### Screening films with (110) faces for a target electron affinity

Which of 15 films with (110) faces has an electron affinity of 2.8 eV, within 0.2 eV? I calculate the electron affinity candidate by candidate with HSE06@PBE in GPAW. The geometries had been relaxed with r2SCAN before I ran these calculations.

For each candidate the band gap is available from earlier calculations and is listed here.

```
candidate,crystal structure,film,band gap (eV)
Na2Se(110),antifluorite,9.7 Å,2.90
YAsO4(110),I4_1/amd,10.0 Å,5.54
PbSe(110),rock salt,8.6 Å,1.68
AlN(110),zinc blende,7.7 Å,3.61
Ba2MgSO6(110),Fm-3m,11.0 Å,3.00
ZrSeS(110),Imma,8.0 Å,1.50
BN(110),zinc blende,15.3 Å,4.00
BSbO4(110),I4_1/amd,6.7 Å,3.29
GaP(110),zinc blende,5.8 Å,1.10
Si3Ge(110),Pmma,"4.1 Å, H-capped",3.39
CsKF2(110),P4/mmm,5.7 Å,6.12
SrF2(110),fluorite,8.2 Å,7.50
GaAs(110),zinc blende,10.0 Å,1.36
BeS(110),zinc blende,15.5 Å,3.79
BaSe(110),rock salt,13.9 Å,2.54
```

Among films with (110) faces, a larger band gap has mostly gone with a smaller electron affinity in earlier results. I let this guide my choice.

My first calculation is for Ba2MgSO6(110). It gives 3.2 eV.

Since the result exceeds the target, I choose AlN(110), with a larger band gap of 3.61 eV. It yields 2.7 eV.

This is the crystal sought. The search is complete.